### Finding the pressure that gives LaYIn2O6 (P3m1) a chosen minimum direct gap

Below, the pressure is varied for LaYIn2O6 (P3m1) until its minimum direct gap lies within 0.020 eV of 1.861 eV. The calculations were done in SIESTA 5.4.2 with PBEsol. The atomic positions and cell shapes were taken from a prior relaxation with r2SCAN. Keep in mind that runs exist for 0, 3, 6 and 9 GPa only.

At 3 GPa, the first run gives 1.657 eV.

This value is too low. With only one run we cannot tell in which direction to move, so we try 9 GPa next and get 1.855 eV.

That is close enough to the target of 1.861 eV, and the search ends after two runs.